The task is to find the pressure at which the mean nearest-neighbour distance of BaSnSO2 (P4/mmm) reaches 2.3403 Å, within 0.0030 Å, using PBEsol calculations in VASP. Only the settings 0, 2, 4 and 8 GPa were available for the runs.

At 2 GPa, the first run yields 2.3529 Å. It is known that pressure usually brings the atoms closer together. With the current value too high, this points to 8 GPa, and the result there is 2.3163 Å.

Linear estimation from the last two runs gives about 4.1 GPa. At 4 GPa, the closest setting available, the result is 2.3396 Å. Here the target of 2.3403 Å is met within the tolerance, after three runs in total.